# Tuning the band gap of BaS (rock salt) by pressure

BaS (rock salt), band gap. Want 2.326 eV, within 0.009 eV. Will scan pressure. PBE calculations in CP2K. The available settings are 0, 1, 2 and 3 GPa. Nothing in between can be run.

At 0 GPa the value is 2.351 eV. The value from the first run was too high. That run was already at an end of the available settings. So the search moves to the one side left. Next is 2 GPa, with 2.266 eV. A line through the last two points hits the target near 0.6 GPa. Closest option is 1 GPa. Got 2.308 eV. Target 2.326 eV sits between 0 GPa and 1 GPa. No available setting in between. Neither result is within the tolerance. Closest: 1 GPa, 2.308 eV. Straight-line estimate for the target: about 0.6 GPa.